Which of 10 crystals of space group R3m has a density of 3.8 g/cm³, within 0.1 g/cm³? We calculate the density with PET-OMAD-S in UPET 0.3.1, one candidate at a time. The following table gives the known mean atomic mass for every candidate.

```
candidate,mean atomic mass (u)
Al5In2P7,42
Al2BiSb,96
HgSnTeS,120
Hf3Ta2Nb2N7,84
NbSiC2,36
Ga3InP4,56
Zr2Ti2CN3,42
CaTiPN,33
AlInBi2,140
TiCdAs2,78
```

Among crystals of space group R3m, a higher mean atomic mass usually goes with a higher density, according to earlier results. This helps us decide which candidate to try next.

1. Starting with NbSiC2, we find a density of 4.9 g/cm³.
2. We are too high, which points to a crystal with a lower mean atomic mass. With 33 u, CaTiPN fits, and it gives 3.8 g/cm³.

So this crystal is the one we were searching for, and we can stop here.